# The biaxial strain in the plane normal to [001] at which Sb (R-3m) reaches a given shortest interatomic distance

Using PBE+D3(BJ) in the unnamed code, we look for the biaxial strain in the plane normal to [001] that gives Sb (R-3m) a shortest interatomic distance of 2.937 Å, within 0.001 Å. Only a discrete set of settings can be examined here, namely -0.75, 0, +0.25, +0.44 and +4.22 %.

We begin at 0 % and obtain 2.934 Å.

The value so far is too low. Since stretching a crystal usually moves its atoms apart, the next setting lies on the side that corrects this, and it is +0.44 %. It gives 2.939 Å.

The last two runs, joined by a straight line, point to roughly +0.26 %. At +0.25 %, the nearest available setting, the result is 2.937 Å.

This is close enough to the target, and no further run is needed.